Calculations with PBE in VASP are used to identify the biaxial strain in the (100) plane that brings the volume per atom of Ba2CrCuF8 (Fmmm) to 17.14 Å³, within 0.03 Å³. Only the settings -1.5, -0.75, 0, +0.75 and +1.5 % are accessible to calculation.

The first run, at 0 %, gives 17.42 Å³.
It is known that stretching a crystal usually gives it more volume. As the value at this stage is too high, the search proceeds to -0.75 %, which gives 17.28 Å³.
According to a linear estimate from the last two runs, the target lies at about -1.50 %. The calculation is carried out at -1.5 %, the nearest available setting, and produces 17.15 Å³.
This agrees with the target within the tolerance, so no further calculation is required.